At which strain along [1-100] under uniaxial stress does the transverse strain of Bi2Te2Se (R-3m) come to -0.28 %, within 0.05 %? To answer this, MACE-MPA-0+D3(BJ) calculations are run in MACE at several settings. Runs are available only at the following settings: -1.5, -0.75, +0.75 and +1.5 %.

A first run is made at +1.5 %. It gives -0.54 %.

Because a crystal that is stretched in one direction usually shrinks across it, and the value so far is too low, the workflow moves to -0.75 %. This run gives 0.27 %.

From the last two runs, a linear estimate puts the target at about +0.78 %. The run is made at +0.75 %, the nearest available setting, and gives -0.27 %.

With this result inside the tolerance, the workflow stops, having used three runs in total.